For ScAgO3 (P6_3cm), we vary the pressure until the volume per atom matches 11.830 Å³ within 0.030 Å³. All runs use PET-OMAD-S in UPET. The available settings are limited to 0, 2, 4 and 8 GPa.

Our starting point is 0 GPa, with a result of 12.107 Å³.

We know that pressure lowers the volume per atom. As the present value is too high, the search continues with 4 GPa and obtains 11.823 Å³.

This satisfies the tolerance, and the search concludes.